Searching crystals of two elements for a wanted minimum direct gap

The task is to find, among 8 crystals of two elements, a crystal whose minimum direct gap is 1.4 eV to within 0.1 eV. The minimum direct gap is computed with BLYP in VASP, one crystal after another. We did not relax the structures again, since they had already been relaxed with PBEsol.

For each candidate we already have the mean atomic mass, which is shown here.

```
candidate,structure,mean atomic mass (u)
NiF2,rutile,32
InI,Cmcm,121
P2Se5,Fdd2,65
P2S5,Fdd2,32
Ta2O5,Cmmm,63
Ta2O5,Pmm2,63
P2O5,Fdd2,20
SiC,P6_3mc,20
```

Earlier results for crystals of two elements show that those with a higher mean atomic mass mostly have a smaller minimum direct gap. We use this to decide which candidate to try next.

For SiC, the first crystal we calculate, the minimum direct gap is 3.7 eV.

The value exceeds the target, so P2Se5, with a higher mean atomic mass of 65 u, comes next and gives 0.5 eV.

The result is below target, so NiF2, with a lower mean atomic mass of 32 u, is next. It gives 1.4 eV.

That makes it the crystal we set out to find.